Calculations with PBEsol, performed in VASP, are used to determine the biaxial strain in the (001) plane at which Al2InN3 (Cc) attains a volume per atom of 11.564 Å³, to within 0.020 Å³. The set of settings at which calculations were possible is limited to -2.25, -1.5, -0.75 and 0 %.

Calculated at -1.5 %, the value is 11.677 Å³.

The value obtained so far is too high. Since stretching a crystal usually gives it more volume, the next run uses -2.25 %, which gives 11.554 Å³.

With this result inside the tolerance, the search is complete after two runs.